### Finding the right share of Ga replaced by In for a target formation energy of AlGa5P6 (Pm)

At what share of Ga replaced by In is the formation energy of AlGa5P6 (Pm) equal to -0.46 eV/atom, within 0.01 eV/atom? We settle this with PBE calculations in Quantum ESPRESSO. In this set of calculations, runs are possible at 0, 40, 60, 80 and 100 % and nowhere in between.

The first run, at 80 %, gives -0.31 eV/atom. Too high so far. A second run at 40 %, to learn the direction, gives -0.38 eV/atom.

Still short of the target, so we push on to 0 %, which gives -0.46 eV/atom. This lands close enough to -0.46 eV/atom, and we stop.

Putting it all together, the runs appear below in the sequence they were carried out.

```
share replaced (%),formation energy (eV/atom)
80,-0.31
40,-0.38
0,-0.46
```